At what biaxial strain in the (001) plane does the volume per atom of Na2La2Si3O10 (I4/mmm) reach 10.590 Å³, to within 0.010 Å³? This question is addressed here by calculations with PBEsol in the unnamed code. The set of settings at which calculations were possible is limited to -2.4, -1.6, -0.8 and 0 %.

The search begins at 0 %, where the value obtained is 10.685 Å³. The value obtained so far is too high. Since stretching a crystal usually gives it more volume, the next run uses -1.6 %, which gives 10.498 Å³.

A straight line through the preceding two runs meets the target at approximately -0.81 %. Since -0.8 % is the nearest setting available, the calculation is made there, giving 10.592 Å³. The target is thus reached within the tolerance, and the search ends here.